This page records a search for the biaxial strain in the (0001) plane that brings the mean nearest-neighbour distance of GaS (R-3m) to 2.334 Å (tolerance 0.002 Å), using PBE+D3(BJ) in GPAW. Runs are possible at -2.4, -1.2, 0, +1.2 and +2.4 % and at no other settings.

The first run, at 0 %, gives 2.358 Å.

The result so far is too high. Since stretching a crystal usually moves its atoms apart, I moved to -2.4 %, which gives 2.335 Å. The target of 2.334 Å is met within the tolerance, and the search stops.